**Biaxial strain in the (100) plane required for a target mean nearest-neighbour distance in CdHgTeS (P2)**

The aim was a mean nearest-neighbour distance of 2.6583 Å for CdHgTeS (P2), with a tolerance of 0.0009 Å, reached by varying the biaxial strain in the (100) plane. All runs were done in CP2K at the PBE level. Runs were available for -1.5, 0, +1.5 and +3 %, and only for these.

The run at 0 % came first and yielded 2.6519 Å. The value so far was too low. Because stretching a crystal usually moves its atoms apart, the next run used +3 %, which gave 2.6640 Å. The straight line through the last two points crossed the target at about +1.6 %. At +1.5 %, the nearest setting, the result was 2.6580 Å. The search ended here, since the result was within the tolerance.